Among 14 crystals that contain indium, I look for one with a band gap of 1.060 eV, allowing 0.050 eV either way. Each candidate is calculated separately with G0W0@LDA in ABINIT. For the structures themselves I relied on a prior relaxation with PBEsol. The mean atomic mass of each candidate is already known and is listed below.

```
candidate,structure,mean atomic mass (u)
InAlSb2,P3m1,96
GaInP2,P3m1,62
ScInN2,P3m1,47
AlIn2N3,P3m1,50
Al3InP4,Amm2,40
Sc2InN3,P-3m1,41
Ga2InP3,P3m1,58
Al2InSb3,P3m1,89
Al2InAs3,P3m1,66
AlInAsP,Pmm2,62
Y2InN3,P-3m1,56
Al2InAsP2,P3m1,51
ScAlInN3,P3m1,38
AlInAs2,P-4m2,73
```

I choose the next candidate using a trend from earlier results: in crystals that contain indium, a higher mean atomic mass mostly comes with a smaller band gap.

I begin the search with ScAlInN3 and obtain a band gap of 2.881 eV.

To bring the value down, I go to a crystal with a higher mean atomic mass: Al2InSb3 (89 u). It gives 1.037 eV.

With this crystal I have found the one with 1.060 eV, after two runs in all.